**Finding the biaxial strain in the (001) plane that gives IrO2 (rutile) the wanted volume per atom**

For IrO2 (rutile), we search for the biaxial strain in the (001) plane that gives a volume per atom of 10.33 Å³ within 0.04 Å³, calculating each setting with PBEsol in VASP 6.6.1. Keep in mind that calculations are available only at -2.4, -1.2, 0, +1.2 and +2.4 %, so the answer has to be one of these settings.

A first run at −1.2 % gives 10.44 Å³.
So far the result is too high. Recall that stretching a crystal usually gives it more volume. Following that, we try −2.4 % next and obtain 10.26 Å³.
There is no setting that works. The target of 10.33 Å³ falls between the results of the neighbouring settings −2.4 % and −1.2 %, and neither result is close enough. We take −2.4 %, the closer of the two, which gives 10.26 Å³. Connecting the two results with a straight line, the target is reached at about −1.9 %.